## A search of films with (0001) faces for a given net spin moment per atom

The net spin moment per atom is to be calculated with r2SCAN in the unnamed plane-wave code, one crystal at a time, until one of 9 films with (0001) faces is found with a value of 0.819 μB, within 0.050 μB. Before the search starts, the mean nearest-neighbour distance of the candidates is already available from earlier calculations. The values are collected here.

\begin{tabular}{lrrr}
\hline
candidate & crystal structure & film & mean nearest-neighbour distance (Å) \\
\hline
TiCoO3(0001) & R-3 & 14.0 Å & 1.895 \\
TiNiO3(0001) & R-3 & 9.2 Å & 1.856 \\
ZrFe6Ge4(0001) & R-3m & 19.7 Å & 2.534 \\
Co3Rh2(0001) & – & 10 Å, Rh at the surface & 2.452 \\
Co(0001) & – & 10 Å, Co at the surface & 2.422 \\
Co3Ir2(0001) & – & 10 Å, Ir at the surface & 2.452 \\
TiFeO3(0001) & R-3 & 9.2 Å & 1.908 \\
Fe2Co3(0001) & – & 10 Å, Fe at the surface & 2.452 \\
Ni(0001) & R-3m & 12.0 Å & 2.446 \\
\hline
\end{tabular}

In earlier results for films with (0001) faces, those with a larger mean nearest-neighbour distance mostly also had a larger net spin moment per atom. This trend is used to decide which candidate to try next. We start with TiNiO3(0001). Its net spin moment per atom comes out as 0.400 μB. The value is too low, so the search turns to a larger mean nearest-neighbour distance: TiFeO3(0001), at 1.908 Å, gives 0.800 μB. This value satisfies the tolerance, and the search among the crystals stops with this one.